The aim is to find the biaxial strain in the (001) plane at which CsCl (CsCl type) has a mean nearest-neighbour distance of 3.6657 Å, within 0.0020 Å. The runs were made with PET-OMat-S in UPET 0.3.1. Runs are possible at 0, +0.5, +1 and +1.5 %, and not at any setting in between.

The first run, at 0 %, gives 3.6447 Å.

It is known that stretching a crystal usually moves its atoms apart. As the value obtained so far is too low, the search moves to +0.5 %, and the result there is 3.6548 Å.

A straight line through the last two runs reaches the target at about +1.04 %. The nearest available setting is +1 %, which gives 3.6650 Å.

This is within the tolerance of the target, so the search ends after three runs.